Searching among crystals of space group Imm2 for a given effective electron mass

I wanted to find out which of 11 crystals of space group Imm2 had an effective electron mass of 0.178 mₑ, within 0.020 mₑ. The candidates were calculated one at a time with LDA in CP2K. The atomic positions and cell shapes came from an earlier relaxation with PBEsol.

Earlier calculations had given the minimum direct gap for each candidate, as shown in the following table.

\begin{tabular}{lr}
\hline
candidate & minimum direct gap (eV) \\
\hline
Si4GeSn & 0.3 \\
YAlInN3 & 1.4 \\
AlGaInAs3 & 0.3 \\
Al3In2As5 & 0.8 \\
Mg2Hg3Te5 & 0.3 \\
Zn5TeSeS3 & 1.0 \\
AlGa2In2N5 & 0.9 \\
ScAlInN3 & 2.0 \\
Si2GeSn3N8 & 1.0 \\
MgZnHgTe3 & 0.7 \\
AlInCu2O4 & 1.0 \\
\hline
\end{tabular}

For crystals of space group Imm2, earlier results had shown that a larger minimum direct gap mostly went with a larger effective electron mass. The next candidate was chosen with this in mind. The search began with AlGa2In2N5. Its effective electron mass came out as 0.125 mₑ. This was too low, so a crystal with a larger minimum direct gap was chosen next: Si2GeSn3N8, whose minimum direct gap was 1.0 eV. It gave 0.194 mₑ. This matched the target of 0.178 mₑ, and the search was stopped.